What share of Sr replaced by Mg gives SrO (rock salt) the Poisson's ratio we want?

At which share of Sr replaced by Mg does the Poisson's ratio of SrO (rock salt) reach 0.2281, give or take 0.0010? Calculations with r2SCAN in VASP can answer that. The choice is limited to the settings that can actually be calculated, namely 0, 25, 50 and 75 %.

To begin with, a run at 25 % gives 0.2325.
It is too high so far, but one run alone cannot tell us which way to move. A second run at 75 % gives 0.2145.
The target sits between what 25 % and 75 % gave, so the next run goes in between, at 50 %, and yields 0.2279.
This is close enough to the target of 0.2281, and the search stops.
If we interpolate between the runs, exactly 0.2281 falls at about 48.9 %.